This search seeks the number of layers for which WO2 (P6_3/mmc) has a band gap of 2.53 eV, with a tolerance of 0.01 eV. Each run is a PBE0@PBE calculation performed in GPAW. Prior to these calculations, all structures were relaxed with rev-vdW-DF2. Within this study, a crystal can be evaluated at 1, 2, 3 and 4 layers only.

The initial setting is 2 layers. This gives 2.61 eV. As the result exceeds the target and its dependence on the setting is not yet known, a second point is taken at 1 layer, which gives 2.79 eV. As the value moved away from the target, the setting is changed in the opposite direction, to 3 layers. This yields 2.53 eV. With this result inside the tolerance, the search is complete after three runs.